Among 10 oxygen vacancies, one with a defect formation energy of 5.99 eV, within 0.20 eV, was sought. Each candidate was calculated in turn with MACE-MPA-0 in MACE.

The table below lists the maximum shift of a host atom of each candidate, taken from earlier calculations.

```
candidate  crystal structure                                                                              defect  max. shift of a host atom (Å)
Zr2HfSiO8               Cmm2                                           O vacancy (site 2 of 4), cell of 23 atoms                           0.10
PdSeO3                     –                                    O vacancy (3-fold site), sheet, cell of 19 atoms                           0.47
HfSiO4                 F-43m                                                         O vacancy, cell of 23 atoms                           0.16
Li4SO3                  P3m1                                           O vacancy (site 1 of 3), cell of 31 atoms                           0.28
GeSn3O8                 Cmmm                                           O vacancy (site 1 of 3), cell of 47 atoms                           0.06
HfGe2SnO8                I-4                                           O vacancy (2-fold site), cell of 23 atoms                           0.29
Y2ScAlO6               P-6m2                                          O vacancy (next to 3 Sc), cell of 29 atoms                           0.10
YScTa2O8                  P2                                  O vacancy (next to 2 Ta and 1 Y), cell of 23 atoms                           0.09
BaSnO3                  Cmmm  O vacancy (site 2 of 2), −1.2% biaxial strain in the (110) plane, cell of 29 atoms                           0.16
NaLiNb2O6                 R3                                           O vacancy (3-fold site), cell of 39 atoms                           0.30
```

For oxygen vacancies, a larger maximum shift of a host atom had mostly gone with a lower defect formation energy in earlier results, and this was used to decide which candidate to try. First, the O vacancy in NaLiNb2O6 was calculated: 4.42 eV. This was too low, so a crystal with a smaller maximum shift of a host atom came next: the O vacancy in HfSiO4, whose maximum shift of a host atom was 0.16 Å. It gave 5.75 eV. Too low, so the search moved to a smaller maximum shift of a host atom, choosing the O vacancy in Zr2HfSiO8 at 0.10 Å. It gave 6.03 eV. This crystal met the target within the tolerance, so the search ended here.